Mean nearest-neighbour distance of Ga4As3P (P-43m) as a function of share of As replaced by Sb

For Ga4As3P (P-43m), the share of As replaced by Sb is varied until the mean nearest-neighbour distance reaches 2.452 Å, within 0.006 Å. Each value comes from PBEsol in Quantum ESPRESSO 7.5. The calculations can be run at 0, 33.3, 66.7 and 100 % and at no other settings.

The search begins at 100 %, with a result of 2.499 Å. 66.7 % is tried next and gives 2.469 Å. It was the only direction left, because the first run used an extreme setting and its value was too high. A straight line through the last two runs reaches the target at about 48 %. The nearest available setting is 33.3 %, which gives 2.438 Å. No setting reaches the target. 33.3 % and 66.7 % are neighbouring settings whose results bracket 2.452 Å, but neither lies within the tolerance. The closer one is 33.3 %, with 2.438 Å. A straight line between the two results reaches the target at about 48 %.